## Strain normal to the plane of ZrBr4 (P2/c) as a function of biaxial strain in the (001) plane

At which biaxial strain in the (001) plane does ZrBr4 (P2/c) reach a strain normal to the plane of −0.61 %, within 0.20 %? This is determined by calculations with rev-vdW-DF2 in Quantum ESPRESSO. Calculations are available only at -3, -1.5, +1.5 and +3 %.

Run 1: +3 %, result −1.30 %. +1.5 % is chosen next. The value so far is too low, and a crystal that is stretched in a plane usually gets thinner across it. The run with +1.5 % gives −0.68 %. This value meets the target within the tolerance, and the search is finished after two runs.